## Tuning the transverse strain of WMoSe4 (P2_1/m) through the strain along [100] under uniaxial stress

For WMoSe4 (P2_1/m), we look for the strain along [100] under uniaxial stress that brings the transverse strain to -0.77 %, allowing a deviation of 0.07 %, and we do so by running PBE+D3(BJ) calculations in VASP 6.6.1. In answering this, we are restricted to the settings at which a run can be made, namely -2.4, -1.2, +1.2 and +2.4 %.

At -1.2 %, the first calculation gives a value of 0.33 %. To correct a value that is too high, we use the fact that a crystal that is stretched in one direction usually shrinks across it. It points to +2.4 % as the next setting, for which we find -0.74 %. That falls within the tolerance, so no further runs are needed, and the search is complete after two runs.